The target is a volume per atom of 10.474 Å³ for Nb2CN (Pm), within 0.030 Å³, and the setting to find is the biaxial strain in the (100) plane. The runs used PBEsol in the unnamed code. The available settings for runs are -3, -2, -1 and 0 %, and no others.

Run one, at -2 %: 10.535 Å³. The value so far is too high. Since stretching a crystal usually gives it more volume, the next run was -3 %, which gave 10.405 Å³. There is no setting that meets 10.474 Å³ within the tolerance. The results for the neighbouring settings -3 % and -2 % lie on either side of it, and neither is close enough. -2 % is the closer one, at 10.535 Å³. Joining the two results with a straight line gives about -2.5 % for the target.